The aim here is to find the biaxial strain in the (100) plane at which PdPtSi2 (Pmn2_1) has a volume per atom of 14.780 Å³, give or take 0.010 Å³. Each run uses PBEsol in GPAW. Runs can be done only at 0, +0.8, +1.6 and +2.4 %, and at no other settings.

At +0.8 %, the first result is 14.862 Å³. So far the result is too high, and stretching a crystal usually gives it more volume. That points to 0 %, and the run there gives 14.775 Å³. This is close enough to 14.780 Å³, and the search ends.